How the strain along [11-20] under uniaxial stress changes the density of Hf4TiCN4 (R3m)

The target is a density of 11.959 g/cm³ for Hf4TiCN4 (R3m). A deviation of up to 0.005 g/cm³ is acceptable. We change the strain along [11-20] under uniaxial stress and calculate with SevenNet-l3i5 in SevenNet. Only the following settings can be chosen for a run: -0.75, 0, +0.75 and +1.5 %.

The first run is at 0 %. It gives 12.035 g/cm³. The current value is too high. Here the physics helps, since stretching a crystal usually lowers its density. The next setting is therefore +0.75 %. It gives 11.999 g/cm³. A straight line through the two latest points crosses the target at roughly +1.58 %. So we go to +1.5 %, the nearest setting. This gives 11.962 g/cm³. That is what we wanted. The target of 11.959 g/cm³ is reached within the tolerance, and the search ends after three runs.